A search among crystals of space group Fd-3m for a chosen maximum zone-centre phonon frequency without LO shift

The task: among 12 crystals of space group Fd-3m, find one with a maximum zone-centre phonon frequency without LO shift of 846 cm⁻¹, within 30 cm⁻¹. Each candidate is calculated in turn with PBEsol in Quantum ESPRESSO 7.5.

The mean nearest-neighbour distance of every candidate is known from earlier calculations. Here they are.

```
candidate  mean nearest-neighbour distance (Å)
LiAl                                     2.733
Ge3N4                                    1.925
TaW                                      2.775
MgCd                                     2.992
Si3N4                                    1.807
NbW                                      2.772
In2Ge2O7                                 1.952
MgZn                                     2.810
GeO2                                     1.721
CsAlSe2                                  2.842
LiIn                                     2.932
SiO2                                     1.610
```

A rule from earlier results applies to crystals of space group Fd-3m. Those with a larger mean nearest-neighbour distance mostly have a lower maximum zone-centre phonon frequency without LO shift. So the mean nearest-neighbour distance guides the choice. The first candidate is GeO2. Its maximum zone-centre phonon frequency without LO shift comes out at 1086 cm⁻¹. Too high. We move to a larger mean nearest-neighbour distance and pick In2Ge2O7 (1.952 Å). The result is 785 cm⁻¹. Next comes a linear estimate: a mean nearest-neighbour distance of about 1.905 Å. That points to Ge3N4, whose mean nearest-neighbour distance is 1.925 Å. It gives 827 cm⁻¹. The result matches 846 cm⁻¹ within the tolerance. The search among the crystals stops here.